**Locating a target volume per atom among crystals of space group R-3m**

Using PBE in VASP, candidates from 11 crystals of space group R-3m are calculated one after another to find a volume per atom of 56.7 Å³, within 2.0 Å³.

The table below lists the mean atomic mass, already known, for each candidate.

```
candidate  mean atomic mass (u)
CrPdN2                       47
Te3O7                        49
Al3O4                        21
CoPdH2                       42
Y2AlN3                       41
Rb                           85
W3Ge2                       139
Bi2Te5                      151
Be3Cd2S                      47
Ge2Te3O                      91
Ba5HfO2                     112
```

The choice draws on earlier results for crystals of space group R-3m: those with a higher mean atomic mass mostly show a larger volume per atom.

Starting with Rb, the calculation gives 95.4 Å³. With the result too high, Al3O4 is chosen for its lower mean atomic mass of 21 u. It yields 11.0 Å³. A straight line through the last two results puts the target at a mean atomic mass of about 56 u. Of those left, Te3O7 comes nearest (49 u), and it gives 24.8 Å³. Here the screening comes to an end with no hit. The rule behind the search, together with the results so far, calls for a mean atomic mass between 49 u and 85 u, and the list of untried candidates holds none in that range. With 24.8 Å³, the value for Te3O7 was the closest.